Finding the pressure that gives AlB2SbP2 (P3m1) a target density

At which pressure does the density of AlB2SbP2 (P3m1) come to 3.942 g/cm³, within 0.020 g/cm³? To answer this, PET-OMat-S+D3(BJ) calculations are run in UPET at several settings. Calculations are possible at 0, 2.5, 5 and 10 GPa. Settings in between these values are not covered.

At 0 GPa, the first calculation gives 3.901 g/cm³. The next setting follows from the fact that pressure raises the density. Since the value so far is too low, the run is made at 2.5 GPa, and the result is 3.993 g/cm³. The target of 3.942 g/cm³ lies between the results for 0 GPa and 2.5 GPa, which are neighbouring settings, but neither result is within the tolerance. The closest is 0 GPa, with 3.901 g/cm³. A straight line between the two results reaches the target at about 1.1 GPa.